### Finding the thickness of a hydrogen-capped film with (111) faces that gives Si (diamond) a set minimum direct gap

We calculate the minimum direct gap of Si (diamond) with r2SCAN in VASP at several values of the thickness of a hydrogen-capped film with (111) faces until it equals 2.094 eV within 0.009 eV. Before these calculations, the structures were relaxed using PBE. The calculations can be run at 9.5, 12.6, 15.8 and 18.9 Å and at no other setting.

The first run, at 15.8 Å, gives 1.952 eV. Too low, but which way to go is not yet known. At 9.5 Å: 2.097 eV. The target of 2.094 eV is met within the tolerance, and the search stops here.